Here is the question. Which of these 8 films with (11-20) faces has an ionisation energy of 5.99 eV, within 0.04 eV? We calculate the ionisation energy one candidate at a time, with HSE06@PBE in GPAW. Before these calculations, the crystal structures had been relaxed. The method for that was PBEsol.

First, the known values. Earlier calculations give each candidate's band gap, as listed here.

```
candidate         crystal structure             film  band gap (eV)
GaIn2P3(11-20)                 P3m1            8.1 Å            2.0
Al2SbP(11-20)                  P3m1            4.1 Å            2.3
SiGe(11-20)                    R-3m  7.9 Å, H-capped            1.8
MgZnTe2(11-20)                 P3m1           11.0 Å            2.9
GaAlAs2(11-20)                 P3m1           16.0 Å            1.7
Al2InP3(11-20)                 P3m1            5.9 Å            1.3
Cd2SeS(11-20)                  P3m1            8.4 Å            2.6
MgZn2HgS4(11-20)               P3m1            3.9 Å            3.5
```

Earlier results for films with (11-20) faces show a trend. Those with a larger band gap mostly have a higher ionisation energy. We use this to guide the choice. Take SiGe(11-20) first. It gives 4.93 eV. Too low. We move to MgZnTe2(11-20), whose band gap is larger at 2.9 eV. That gives 5.99 eV. This meets 5.99 eV within the tolerance. So the search has found its crystal.